This section searches 12 crystals of four elements for an effective electron mass of 0.18 mₑ within 0.04 mₑ, calculating one candidate after another with MS2 in GPAW. The atomic positions and cell shapes come from an earlier relaxation with rev-vdW-DF2.

Values of band gap for the candidates, from earlier calculations:

| candidate | band gap (eV) |
|---|---|
| AlB3PN3 (Imm2) | 1.475 |
| MgSi2GeO6 (R3) | 3.245 |
| GeSnSeS (Pm) | 0.628 |
| AlB3SbN3 (Imm2) | 0.817 |
| Ge5Sn3TeSe7 (Pm) | 0.606 |
| ZnSnSeS (R3m) | 0.944 |
| Sn4AsClF4 (Cm) | 0.499 |
| Ge4TeSe2S (Pm) | 0.605 |
| MgGeSn2O4 (Cm) | 1.006 |
| ScGe2SbS5 (P3m1) | 0.810 |
| WMoTe2Se2 (P3m1) | 0.625 |
| GeSnTeSe (Pm) | 0.311 |

In earlier results for crystals of four elements, the effective electron mass mostly rises with the band gap: a larger band gap goes with a larger effective electron mass. The candidates are chosen accordingly. ScGe2SbS5 is calculated first. Its effective electron mass is 0.76 mₑ. The result exceeds the target. The next candidate has a smaller band gap: GeSnTeSe (0.311 eV), giving 0.18 mₑ. With this result the crystal matches the target of 0.18 mₑ within the tolerance, and the search stops.